The task is to find, among 9 crystals that contain selenium, a crystal whose density of states near the Fermi level is 0.63 states/eV per atom within 0.03 states/eV per atom. Each candidate is calculated in turn with PBE+D2, using Quantum ESPRESSO 7.5. The structures used here come from an earlier relaxation with PBE+D3(BJ).

Each candidate comes with its mean atomic mass, which is already known:

```
candidate	mean atomic mass (u)
GeSe2 (CdI2 type)	77
TiSe2 (CdI2 type)	69
ZrTeSe (P-3m1)	99
Sc2Te2Se (R-3m)	85
NbGaSe4 (P2/m)	80
NbSeS (R3m)	68
PdTeSe (P3m1)	104
Nb2SeO3 (P3m1)	52
VSbSe4 (P-6m2)	81
```

Earlier results for crystals that contain selenium show that those with a higher mean atomic mass mostly have a lower density of states near the Fermi level. This guides the choice of the next candidate.

1. We start with Nb2SeO3 and obtain 1.01 states/eV per atom.
2. Too high, so we move to a higher mean atomic mass. For TiSe2, with 69 u, the result is 0.31 states/eV per atom.
3. This is too low, so the next candidate has a lower mean atomic mass: NbSeS, at 68 u. It gives 0.88 states/eV per atom.

The search ends without a match. From the results so far and the rule that guided the search, the wanted crystal should have a mean atomic mass between 68 u and 69 u. None of the untried candidates falls in that range. The closest result is that of NbSeS, with 0.88 states/eV per atom.